Searching among crystals that contain sulfur for a chosen effective electron mass

Among 8 crystals that contain sulfur, the aim is to find one with an effective electron mass of 0.08 mₑ, within 0.01 mₑ. The effective electron mass is calculated with PBE+D3 in GPAW, one candidate at a time. The geometries used here come from an earlier relaxation with r2SCAN. The band gap of every candidate is known from earlier calculations. The following table collects these values.

\begin{tabular}{lr}
\hline
candidate & band gap (eV) \\
\hline
Zn3CdTeSe2S (Cm) & 0.9 \\
Zn2CdHgS4 (P3m1) & 0.7 \\
Cd5PbS6 (Cm) & 1.1 \\
MgCd5S6 (Cm) & 1.4 \\
ZnCd3TeSe2S (Cm) & 0.6 \\
ZnCd5S6 (Cm) & 1.2 \\
Cd4TeSe2S (P-42m) & 0.5 \\
Zn2Cd2TeSe2S (P2) & 0.6 \\
\hline
\end{tabular}

For crystals that contain sulfur, those with a larger band gap have mostly shown a larger effective electron mass in earlier results. The choice of the next candidate follows this pattern.

The calculation begins with Cd4TeSe2S and yields 0.06 mₑ. The result is below the target. Moving to a larger band gap leads to ZnCd3TeSe2S, whose band gap is 0.6 eV. The calculation gives 0.07 mₑ. This crystal meets the target of 0.08 mₑ within the tolerance. Two runs were needed in total.